I looked for a crystal among 14 crystals that contain oxygen whose band gap is 4.68 eV to within 0.10 eV, computing one at a time with rSCAN in GPAW. All structures had been relaxed with r2SCAN before these runs. The table gives the mean atomic mass, known beforehand for all candidates.

\begin{tabular}{lrr}
\hline
candidate & structure & mean atomic mass (u) \\
\hline
ScGaO3 & R3c & 32.54 \\
TiSiGeO6 & P2 & 27.18 \\
NbPb2BiO6 & Amm2 & 81.23 \\
ZrSiGeO6 & P2 & 31.99 \\
LuAl2BiO6 & P4/mmm & 53.39 \\
LaYScAlO6 & R3 & 39.57 \\
Ba3SrZr2O8 & Amm2 & 57.86 \\
NbCu3S2O2 & Cmm2 & 47.46 \\
GaCuO2 & P6\_3/mmc & 41.32 \\
Si2GeO6 & C222 & 24.98 \\
HfSiGeO6 & P2 & 41.69 \\
Sc2AsPO8 & I-4m2 & 26.98 \\
BaTiO3 & Amm2 & 46.64 \\
Mg3WO6 & R-3 & 35.27 \\
\hline
\end{tabular}

Earlier results for crystals that contain oxygen show that a higher mean atomic mass mostly goes with a smaller band gap, which guides the choice here.

The first candidate is LaYScAlO6, with a band gap of 4.54 eV.

Too low. A lower mean atomic mass should help, so the next candidate is Mg3WO6, with a mean atomic mass of 35.27 u. It gives 3.70 eV.

Mg3WO6 breaks the rule of thumb and moves away from the target. The mean atomic mass isn't everything. As the value fell short of the target, Si2GeO6, whose mean atomic mass is lower at 24.98 u, was calculated next and gave 5.39 eV.

By a linear estimate the target needs a mean atomic mass of about 29.30 u. I ran TiSiGeO6 (27.18 u), the nearest remaining, and got 4.71 eV.

This crystal fits, so the search stops.